This search covers 13 crystals that contain tin. The target is a band gap of 0.72 eV, within 0.10 eV. We run LDA in GPAW for one candidate at a time. Structure relaxation was a separate step. It used another method, PBE. The mean atomic mass of each candidate is already known. It is listed below.

```
candidate   structure  mean atomic mass (u)
SnO2         P4_2/nmc                    50
MgZnSiSnO6         R3                    33
SiSn3O8          C2/m                    43
GeSn3O8          Cmmm                    46
SnO2             Pa-3                    50
SnPb3           P-4m2                   185
ZnSnO3            R3c                    46
SnSiO4         C222_1                    35
ScFe6Sn6       P6/mmm                    84
Cd3Sn3B2C2      P-6m2                    74
Si3Sn              P3                    51
Si5GeSn4           Cm                    69
SnSiO4           F222                    35
```

We use a trend from earlier results. In crystals that contain tin, a higher mean atomic mass usually comes with a smaller band gap. Candidate 1 is SnO2 (Pa-3). We get a band gap of 0.51 eV. The result is too low. Next comes a crystal with a lower mean atomic mass. We take SiSn3O8 (43 u) and get 0.70 eV. This value is close enough to 0.72 eV. We have found our crystal.